Our task is to find the share of Ga replaced by Al that brings the heat capacity at 300 K of GaP (zinc blende) to 20.68 J/(K·mol of atoms), within 0.06 J/(K·mol of atoms). Each trial is a calculation with PBEsol, run in VASP. Runs can only be made at 0, 25, 50, 75 and 100 %.

The first run, at 25 %, gives 21.57 J/(K·mol of atoms). The result is too high, but one point alone does not show the direction. A second run at 75 % gives 20.96 J/(K·mol of atoms). The last two runs define a straight line. It meets the target at about 98 %, so we take the nearest setting, 100 %. The result is 20.66 J/(K·mol of atoms). That value is near enough to the target, so we stop after three runs.